The search runs over 12 crystals of space group Pm. The target transverse speed of sound is 1.12 km/s, within 0.10 km/s. One candidate at a time gets a PET-MAD-S 1.6 calculation in UPET 0.3.1. We start from what earlier calculations give us. That is the mean nearest-neighbour distance of every candidate, listed below.

\begin{tabular}{lr}
\hline
candidate & mean nearest-neighbour distance (Å) \\
\hline
Al2GaIn2B3P8 & 2.18 \\
HfTaC2 & 2.26 \\
Si10GeSn & 2.37 \\
Al2Ga3In2BP8 & 2.29 \\
Si2Ge3SnN8 & 1.80 \\
HfNb3Si2Ge2 & 2.55 \\
InCuAgSn & 2.72 \\
Ca12As3PN4 & 2.52 \\
Al5InAs5P & 2.45 \\
Pd3PtSi3Ge & 2.45 \\
Al5Ga2InSb2As6 & 2.49 \\
Bi4SeS3I4 & 2.82 \\
\hline
\end{tabular}

Among crystals of space group Pm, earlier results link the two properties. A larger mean nearest-neighbour distance mostly comes with a lower transverse speed of sound. That guides the next choice. First up is Al5InAs5P, which gives 3.11 km/s. Above target. We go to InCuAgSn, with its larger mean nearest-neighbour distance of 2.72 Å, and get 1.21 km/s. This meets 1.12 km/s within the tolerance. So the search has found its crystal.